### Search over biaxial strain in the (001) plane for a target minimum direct gap in SrCaTi2O6 (P4mm)

We search for the biaxial strain in the (001) plane at which the minimum direct gap of SrCaTi2O6 (P4mm) reaches 2.052 eV within 0.020 eV, computing each run with PW91 in SIESTA 5.4.2. The crystal structures stem from an earlier relaxation with PBEsol. Runs are possible only at 0, +1.2, +2.4 and +3.6 %, and the search therefore stays within this set.

Starting at 0 %, we find 2.480 eV.
With the first setting at the edge of the range and its value too high, the search has only one direction to go. It proceeds to +2.4 %, which gives 2.202 eV.
A straight line through the two latest runs points to about +3.7 %. The closest available setting, +3.6 %, returns 2.061 eV.
That meets the tolerance, so no further run is needed.